For NbV2C3 (P-3m1), the lattice parameter c should come to 7.3530 Å, within 0.0090 Å. Calculations with r2SCAN in the unnamed code determine the share of C replaced by B needed. Calculations are available only at the following settings: 0, 33.3, 66.7 and 100 %.

The search begins at 100 %, with a result of 7.5311 Å.

Starting at an extreme setting gave a value above the target. The remaining candidates therefore all lie on one side, and 33.3 % is tried next. The result is 7.4351 Å.

The last step went the right way but not far enough, so 0 % comes next. It gives 7.3561 Å.

The result is close enough to the target of 7.3530 Å, and the search stops here.